## Density of AlH3 (R-3c) as a function of pressure

Calculations with revPBE+D3(BJ) in GPAW 26.7.0 locate the pressure that brings the density of AlH3 (R-3c) to 1.92 g/cm³, within 0.02 g/cm³. The runs are restricted to 0, 5, 10, 15 and 20 GPa.

A first calculation at 0 GPa yields 1.63 g/cm³. The result is too low, and because pressure raises the density, the correction points toward 5 GPa. The run there gives 1.80 g/cm³. By a straight line through the two latest runs, the target lies at about 8.5 GPa, so 10 GPa is next, giving 1.92 g/cm³. This is within the tolerance of the target, and the search ends.